The task is to find, among 8 crystals that contain mercury, a crystal with an effective hole mass of 0.214 mₑ, within 0.010 mₑ. Candidates are calculated one after another with rSCAN in VASP. Before the present calculations, all structures were relaxed with r2SCAN. Values of the band gap from earlier calculations are available for all candidates and are listed below.

```
candidate     structure  band gap (eV)
La2NiHgO6           R-3            1.1
Zn5HgSe6             Pm            1.1
ZnCd3HgTe4Se       C222            0.7
CaCdHg6S8         P-42m            0.5
Zn5HgS6              Pm            1.8
Cd4Hg2Te4SeS         C2            0.4
Mg5Hg3SeS7         P3m1            0.9
Zn5HgTe6             Pm            1.2
```

Since earlier results for crystals that contain mercury show that a larger band gap mostly comes with a larger effective hole mass, the candidates are chosen with this in mind.

We begin with Mg5Hg3SeS7, which gives 0.465 mₑ. The value is above the target, which points to a smaller band gap. Accordingly, CaCdHg6S8 (band gap 0.5 eV) is calculated and gives 0.224 mₑ. This crystal is therefore the one that was sought, and the search ends here.